This section describes a search over 14 crystals that contain zinc. The target is a volume per atom of 19.5 Å³, with a tolerance of 0.4 Å³, and each volume per atom is computed with PBE+U in VASP 6.6.1, one candidate at a time. The mean atomic mass is known beforehand for all candidates and is given in the following table.

```
candidate            mean atomic mass (u)
MnZnCr4O8 (I-4m2)                    32.6
V2Zn2SiO7 (P-42_1m)                  31.1
Mn9Zn2CdO16 (C2)                     35.5
Zn2FeO3 (C2/c)                       39.1
Zn4Se3S (R3m)                        66.3
NdEuZn2Rh2 (Pnma)                   105.5
Mn4ZnCoO8 (F-43m)                    33.7
Sr2Mn2Zn5F18 (P-1)                   35.3
Y4Mn3ZnO12 (P-1)                     38.9
NaVZnF6 (P4_2nm)                     28.1
CsVZnO4 (Pna2_1)                     44.7
ZnCoSbO4 (P4_322)                    44.3
La2EuZnNi3 (Cmcm)                    95.9
Gd3ZnAlS7 (P6_3)                     65.7
```

Among crystals that contain zinc, a higher mean atomic mass mostly goes with a larger volume per atom, according to earlier results. This guided which candidate to try next. For MnZnCr4O8, the first candidate, the calculated volume per atom is 11.1 Å³. Too low, so we move to a higher mean atomic mass. The candidate Zn4Se3S has 66.3 u and gives 22.3 Å³. A linear estimate from the last two results gives a mean atomic mass of about 57.9 u. The closest remaining candidate is Gd3ZnAlS7, at 65.7 u. It gives 21.8 Å³. Since the value is too high, the next choice is ZnCoSbO4, with a lower mean atomic mass of 44.3 u. Its result is 12.6 Å³. The result is below the target. We therefore pick CsVZnO4, whose mean atomic mass is higher at 44.7 u, and obtain 19.4 Å³. Since this crystal meets the target, we stop here.